The aim was to find the thickness of a film with (11-20) faces at which GeSe (R3m) has a minimum direct gap of 0.552 eV, to within 0.030 eV, using PBEsol calculations in VASP. Calculations are available only at 3.9, 9.8, 15.7 and 21.5 Å, so the answer is limited to these settings.

A first calculation at 9.8 Å yields 0.733 eV. This is too high, and since one run does not show which way to go, we made a second run at 3.9 Å, which gives 0.914 eV. Moving the wrong way, the result called for a run on the other side, at 15.7 Å, which yields 0.562 eV. That is close enough to the target, 0.552 eV, and the search stops here after three runs.